A sequence of runs with PBEsol in VASP is carried out to identify the biaxial strain in the (110) plane at which the density of NaAgCl2 (P4/mmm) equals 3.914 g/cm³ within 0.006 g/cm³. The settings considered here are restricted to 0, +0.8, +1.6 and +2.4 %.

Starting at 0 %, the calculation gives 4.031 g/cm³. It is known that stretching a crystal usually lowers its density. With the current value too high, the calculation was therefore repeated at +1.6 %, which yielded 3.954 g/cm³. A linear estimate from the last two runs places the target near +2.43 %. The closest setting available is +2.4 %, and it yields 3.915 g/cm³. The target is thus reached within the tolerance, and the search was completed after three runs.